Calculations with PBE in Quantum ESPRESSO, done for one candidate at a time, are used to find which of 10 crystals of three elements has an electronic permittivity of 4.4, within 0.2.

For each candidate, earlier calculations provide the minimum direct gap:

```
candidate     structure  minimum direct gap (eV)
Cs2PtC2           P-3m1                    1.277
BaSrF4           P4/mmm                    6.614
YAl3N4             P3m1                    2.652
BaTiO3             P4mm                    2.385
MgSiP2            I-42d                    1.377
CaBi2O4            Cmcm                    1.440
MgHgF4             Cmmm                    2.287
Mg2SeS            P-4m2                    2.744
NaBeAs     half-Heusler                    1.716
CaCdF4           P4/mmm                    4.227
```

In earlier results for crystals of three elements, those with a larger minimum direct gap were mostly the ones with a lower electronic permittivity. This is used to pick the next candidate. For BaSrF4, the first candidate, the result is 2.3. Since the result is too low, the next candidate has a smaller minimum direct gap. CaCdF4, with 4.227 eV, gives 2.5. This is too low, so a crystal with a smaller minimum direct gap comes next: Mg2SeS, whose minimum direct gap is 2.744 eV. It gives 4.4. With this crystal found, the search is complete after three runs.